At which share of Mg replaced by Zn does the formation energy of Mg3Si2GeP6 (P31m) come to -0.191 eV/atom, within 0.003 eV/atom? This was determined from SevenNet-l3i5 calculations in SevenNet. Only a fixed set of settings can be used for the runs, namely 0, 33.3, 66.7 and 100 %.

The first run, at 33.3 %, gives -0.235 eV/atom.

The value is below the target. Since a single run does not show which way to go, a second one was made at 0 %, giving -0.255 eV/atom.

The last step went the wrong way, so 100 %, on the other side, is tried next. It gives -0.193 eV/atom.

The target of -0.191 eV/atom is thus met within tolerance, and the search stops here.